At which strain along [0001] under uniaxial stress does the minimum direct gap of MgSiSbN (P3m1) reach 0.149 eV, within 0.010 eV? Calculations with RPBE in VASP are used to find out. For this, the options are -2, -1, 0 and +1 %, with nothing outside that list.

First up is 0 %, giving 0.215 eV. Since the result is above the target and one run cannot show the way, the next run is at −1 %. It comes out at 0.281 eV.

Drawing a straight line through the last two results puts the target near +1.0 %. We run the nearest available setting, +1 %, and get 0.148 eV. That falls within tolerance, which finishes the search in three runs.